For In4Cu4Se7S (Imm2), we seek the strain along [010] under uniaxial stress at which the minimum direct gap equals 0.780 eV within 0.004 eV, using HSE06 calculations in VASP. The crystal structures had been relaxed with r2SCAN before these calculations. For reference, the available settings are -3.6, -2.4, -1.2 and 0 %, and no others.

A first run is made at −2.4 %. The result is 0.733 eV. This is too low. One run does not show which way to go, so a second run is made at −3.6 %. It gives 0.695 eV.

A straight line through the last two runs reaches the target at about −0.9 %. The nearest available setting is −1.2 %, which gives 0.762 eV. A linear estimate from the last two runs puts the target near −0.6 %. The closest setting that can be used is 0 %, and it gives 0.781 eV. With this, the target of 0.780 eV is reached within the tolerance, and no further runs are needed.